We had 13 crystals that contain antimony and wanted one with a minimum direct gap of 1.026 eV, give or take 0.100 eV. Each candidate took its own mBJ calculation in VASP 6.6.1, one after the other. The geometries came from an earlier relaxation with PBE.

We already had the mean atomic mass for each candidate, as the table below shows.

```
candidate    structure  mean atomic mass (u)
AlGaInSb3           Cm                 96.13
AlGa2InSb4          Pm                 96.04
AlGa2SbP2         P3m1                 58.36
Zr4BiSb3O14       R-3m                 52.87
TaSbO5            C2/m                 54.67
InSbTe3             Cc                123.88
AlIn2SbAs2        Imm2                 88.04
SbF3             Fm-3m                 44.69
Al2InSbAs2        Imm2                 73.40
K2CuSb            Cmcm                 65.88
Al5Sb2As2P          Cm                 55.92
Al4SbAs2P        P-42m                 51.31
Si4BiSb3O14       R-3m                 41.39
```

Earlier results for crystals that contain antimony showed that those with a higher mean atomic mass mostly had a smaller minimum direct gap. We used that to guide the choice.

We picked SbF3 to start with, and it came out at 4.486 eV. Since the result was above the target, we moved to a higher mean atomic mass and took AlGaInSb3 (96.13 u), which gave 0.427 eV. Joining the last two results with a straight line, we put the target at a mean atomic mass of roughly 88.54 u. We took AlIn2SbAs2, the closest one left at 88.04 u, and got 0.546 eV. Going by a straight line through the two latest results, we wanted a mean atomic mass near 55.41 u. That pointed to Al5Sb2As2P, with 55.92 u, which gave 1.540 eV. From the last two results, a straight line gave about 72.53 u as the mean atomic mass to aim for. Among the remaining crystals Al2InSbAs2 was closest, at 73.40 u, and it gave 0.981 eV. So this was the crystal we had been looking for.